### Ti2CdPb (Pmmm): volume per atom as controlled by biaxial strain in the (001) plane

Target: a volume per atom of 19.331 Å³ ± 0.040 Å³ for Ti2CdPb (Pmmm). The setting varied is biaxial strain in the (001) plane, and each run is a PBEsol calculation in VASP. The available settings are limited to -1.5, -0.75, 0, +0.75 and +1.5 %.

The search begins at 0 %, which yields 18.942 Å³.

The current value is too low, and stretching a crystal usually gives it more volume. The search therefore continued with +1.5 %, which produced 19.316 Å³.

This is within the tolerance of the target, so the search ends here.